# Screening films that contain sulfur for a crystal with a given electron affinity

The question here is which of 12 films that contain sulfur has an electron affinity of 3.609 eV, within 0.070 eV. The electron affinity is calculated with HSE06 in VASP 6.6.1, one candidate at a time. The crystal structures had been relaxed beforehand with PBEsol.

We begin from the band gap of each candidate, known from earlier calculations and shown in the table below.

```json
[
  {"candidate": "PdSeS(010)", "crystal structure": "Pca2_1", "film": "17.6 Å", "band gap (eV)": 0.5},
  {"candidate": "GeSn2Te2S(11-20)", "crystal structure": "P3m1", "film": "4.2 Å", "band gap (eV)": 1.5},
  {"candidate": "NaS(11-20)", "crystal structure": "P6_3/mmc", "film": "4.5 Å", "band gap (eV)": 2.9},
  {"candidate": "SnSeS(110)", "crystal structure": "I4_1md", "film": "5.3 Å", "band gap (eV)": 1.6},
  {"candidate": "Mg2SnS3(010)", "crystal structure": "Immm", "film": "13.7 Å", "band gap (eV)": 1.5},
  {"candidate": "Mg2SeS(010)", "crystal structure": "Pmmn", "film": "21.3 Å", "band gap (eV)": 2.8},
  {"candidate": "MgS2(11-20)", "crystal structure": "R-3m", "film": "5.9 Å", "band gap (eV)": 2.1},
  {"candidate": "Cd2TeS(11-20)", "crystal structure": "P3m1", "film": "6.5 Å", "band gap (eV)": 2.6},
  {"candidate": "CdHgTeS(11-20)", "crystal structure": "–", "film": "8 Å, Te at the surface", "band gap (eV)": 2.3},
  {"candidate": "NaBiS2(11-20)", "crystal structure": "R-3m", "film": "8.0 Å", "band gap (eV)": 2.5},
  {"candidate": "ZnSiCS(11-20)", "crystal structure": "R3m", "film": "9.9 Å", "band gap (eV)": 1.9},
  {"candidate": "Mg3TeSeS(100)", "crystal structure": "Imm2", "film": "10.7 Å", "band gap (eV)": 3.0}
]
```

Earlier results help here. Among films that contain sulfur, those whose band gap is larger mostly have an electron affinity that is smaller, and this guides the choice. For Mg3TeSeS(100), the first candidate, the result is 3.100 eV. This is too low, so we turn to a crystal with a smaller band gap: Cd2TeS(11-20), with 2.6 eV. It gives 3.490 eV. A straight line through the last two results puts the target at a band gap of about 2.5 eV. Of the remaining candidates, NaBiS2(11-20) comes nearest with 2.5 eV, and it gives 2.672 eV. With NaBiS2(11-20) the result moved away from the target, so the band gap does not account for everything. Since the result is too low, we move to SnSeS(110), whose band gap of 1.6 eV is smaller. Its result is 4.422 eV. The value lies above the target, so the next candidate should have a larger band gap. We choose MgS2(11-20) (2.1 eV) and obtain 3.303 eV. From a linear estimate based on the last two candidates, a band gap of about 2.0 eV should meet the target. The nearest remaining crystal is ZnSiCS(11-20), with 1.9 eV, and its result is 3.583 eV. This crystal is the one we were looking for, found after six runs.